We have 14 crystals of space group P-3m1 to choose from. We want one with a minimum direct gap of 1.435 eV, give or take 0.100 eV. Each candidate is calculated in turn with r2SCAN in the unnamed plane-wave code. From earlier calculations, each candidate has a known formation energy. The table collects them.

```
candidate   formation energy (eV/atom)
Sc2O3                           -3.746
Mg2SnS3                         -1.207
SrCd2As2                        -0.793
Ca2SF2                          -3.504
LaLu2BiO6                       -3.094
Sr3MgNb2O9                      -3.209
SiGeO4                          -2.276
Cs2PtC2                         -0.228
Ba2SrTi3O9                      -3.417
Ba3ZrSn2O9                      -2.861
BaMg2As2                        -1.157
ScGa2InO6                       -2.469
ScAl2GaO6                       -3.095
Hf2GeO6                         -2.797
```

Earlier results for crystals of space group P-3m1 show that those with a higher formation energy mostly have a smaller minimum direct gap. We use this to guide the choice.

Our first calculation is for Ca2SF2. It gives 4.053 eV. The result is too high. We move to a higher formation energy and take BaMg2As2 (-1.157 eV/atom). It gives 2.025 eV. A straight line through the last two results puts the target at a formation energy of about -0.474 eV/atom. Of the crystals left, Cs2PtC2 comes nearest, at -0.228 eV/atom. It gives 1.426 eV. The search is over after three runs: this crystal is the one we were looking for.